### Density of NbN (NiAs type) as a function of share of Nb replaced by Ta

Sought here is the share of Nb replaced by Ta at which NbN (NiAs type) attains a density of 14.5 g/cm³, within 0.4 g/cm³, as calculated with PBEsol in the unnamed code. Calculations can only be run at 0, 12.5, 62.5, 87.5 and 100 %.

The search begins at 100 %, which gives 15.5 g/cm³. Because the opening run already used the outermost setting and came out too high, the search could move in one direction only. The next run used 62.5 %, with the result 12.9 g/cm³. The last two runs, joined by a straight line, point to about 86 %. Taking the nearest setting, 87.5 %, gives 14.6 g/cm³. Since the result falls within the tolerance of the target, the search ends.